## Candidate search for a given effective hole mass among crystals of space group P3m1

12 crystals of space group P3m1 are candidates. Goal: effective hole mass 0.790 mₑ within 0.020 mₑ. The effective hole mass of each is computed in turn with LAK in VASP 6.6.1. Earlier calculations give the following values of band gap for the candidates.

| candidate | band gap (eV) |
|---|---|
| Al2InSb3 | 0.99 |
| CsKSn2P2 | 1.04 |
| HfTi2SiC4 | 1.20 |
| In3BN4 | 0.51 |
| Al2InP3 | 2.02 |
| Al2BN3 | 5.25 |
| AlGaInAs3 | 0.79 |
| MgZn2SeS2 | 2.56 |
| GaB2PN2 | 1.50 |
| In2BN3 | 0.61 |
| Al2InAs3 | 1.55 |
| AlBSbP | 1.18 |

For crystals of space group P3m1, earlier results indicate that band gaps and effective hole masses mostly rise together. Candidates are chosen accordingly.

1. AlGaInAs3 is calculated first: 0.162 mₑ.
2. That is too low. Next comes a crystal with a larger band gap: MgZn2SeS2, at 2.56 eV. It gives 0.459 mₑ.
3. Below target. Al2BN3, whose band gap is larger at 5.25 eV, gives 0.785 mₑ.

This crystal satisfies the search for 0.790 mₑ. Total: three runs.